A search through films with (100) faces for a specific minimum direct gap

To find which of 10 films with (100) faces has a minimum direct gap of 2.502 eV within 0.100 eV, I calculated the minimum direct gap for one candidate at a time with PBE in the unnamed code.

Earlier calculations give the following mean nearest-neighbour distances for the candidates:

```
candidate       crystal structure                   film  mean nearest-neighbour distance (Å)
Si2SO3(100)                     –  8 Å, S at the surface                                 1.83
BaCdPF(100)                P4/nmm                  6.6 Å                                 2.57
Mg4Zn3O7(100)                C2/m                  9.5 Å                                 2.04
Sr4As2O(100)               I4/mmm                  9.7 Å                                 2.75
HfTiO4(100)                  C2/m                 15.4 Å                                 1.95
TiSiO4(100)                  Cmmm                  6.3 Å                                 1.76
Sr2ZrSnO6(100)             P4/mbm                 11.6 Å                                 2.13
ZnHg2TeS2(100)               Imm2                  6.4 Å                                 2.45
NbAlO4(100)                  C2/m                  5.8 Å                                 1.85
GaAlAs2(100)               Pmn2_1                 10.1 Å                                 2.47
```

Looking at earlier results for films with (100) faces, the ones with a larger mean nearest-neighbour distance mostly show a smaller minimum direct gap, so the mean nearest-neighbour distance serves as a guide in the choice. The calculation for ZnHg2TeS2(100), the first candidate, gives 1.184 eV. The result is below the target, so I moved to a crystal with a smaller mean nearest-neighbour distance, namely Mg4Zn3O7(100) (2.04 Å). That gives 2.366 eV. A linear estimate from the last two results suggests a mean nearest-neighbour distance of about 1.99 Å. Among those left, HfTiO4(100) is closest with 1.95 Å. Its result is 2.519 eV. So this crystal is the one, found after three runs.